# Finding a target elastic constant C13 among crystals that contain barium

Goal: an elastic constant C13 of 85 GPa, to within 3 GPa. The candidates are 13 crystals that contain barium. r2SCAN calculations in VASP are run for one at a time.

Each candidate has a known mean nearest-neighbour distance. These values come from earlier calculations and are listed below.

| candidate | structure | mean nearest-neighbour distance (Å) |
|---|---|---|
| BaAlPb | P-6m2 | 3.08 |
| BaAlGa | P-6m2 | 2.94 |
| Ba2AgSbO6 | I4/m | 2.16 |
| Ba2ZrPbO6 | P4/mmm | 2.28 |
| BaSiF6 | R-3m | 1.83 |
| BaPb2 | CdI2 type | 3.25 |
| Ba3N | P6_3/mcm | 2.72 |
| BaTiF6 | R-3m | 1.99 |
| Ba2ZrTiO6 | P4mm | 2.15 |
| BaAgAs | P6_3/mmc | 2.94 |
| BaSbPO2 | P4/mmm | 2.39 |
| BaAlSi | P-6m2 | 2.86 |
| BaZr2PbO6 | P4/mmm | 2.26 |

Among crystals that contain barium, a larger mean nearest-neighbour distance mostly goes with a lower elastic constant C13. Earlier results show this. We use it to pick the next candidate.

1. The first candidate is BaAlPb. Its elastic constant C13 comes out at 17 GPa.
2. That is too low. So a crystal with a smaller mean nearest-neighbour distance comes next: Ba2ZrTiO6, whose mean nearest-neighbour distance is 2.15 Å. It gives 86 GPa.

Close enough. This is the crystal with a result near 85 GPa, and no more candidates are needed.